**Finding the biaxial strain in the (0001) plane at which GaBP2 (P3m1) has the required strain normal to the plane**

Calculations with PET-OMat-S in UPET serve to determine the biaxial strain in the (0001) plane at which GaBP2 (P3m1) reaches a strain normal to the plane of 0.45 %, within 0.05 %. Calculations can be carried out only at the following settings: -1.6, -0.8, +0.8 and +1.6 %.

The search starts at -0.8 %, which gives 0.21 %. Physically, a crystal that is stretched in a plane usually gets thinner across it. The value so far being too low, the next run uses -1.6 % and produces 0.45 %. That result lies within the tolerance, so the search stops here after two runs.